Here is how I found the biaxial strain in the (110) plane at which In2AsP (P-4m2) has a volume per atom of 27.10 Å³, to within 0.02 Å³. All runs were done with GFN1-xTB in tblite. The settings open to us are -0.8, 0, +0.8 and +1.6 %, and no other values can be run.

My starting point was 0 %, and the result there was 27.25 Å³.

The value so far was too high, and since stretching a crystal usually gives it more volume, the next setting had to lie on the side that corrects this. I chose -0.8 %, which gave 27.10 Å³. Since this lies within the tolerance, the search was complete after two runs.